For Bi (R-3m), we look for the pressure that gives a lattice parameter c of 12.177 Å within 0.050 Å. The lattice parameter c is calculated with PW91, using SIESTA. For this question, the set of allowed settings is fixed: 0, 1.5, 3, 4.5 and 6 GPa.

Run 1 is at 1.5 GPa and gives 11.774 Å.

At this point the result is too low. It is known that pressure usually shortens the lattice parameters. Applying this, the next setting is 0 GPa, and the run gives 12.152 Å.

This result is within the tolerance, and the search ends after two runs.